Calculations with PBE in GPAW are used to find the thickness of a film with (11-20) faces at which the surface energy of TaNb2P3 (P-6m2) comes to 2.366 J/m², within 0.006 J/m². The choice of setting is confined to 5, 6.7, 8.3 and 10 Å, as runs cannot be performed anywhere else.

A first run was made at 8.3 Å, giving 2.385 J/m². A second run at 10 Å was needed, because the value was too high and one run alone gives no direction. It yielded 2.404 J/m².

Since the last step moved away from the target, a run on the other side, at 6.7 Å, was made and gave 2.365 J/m². The result lies within the tolerance of the target, and no further runs are made. In total, three runs were required.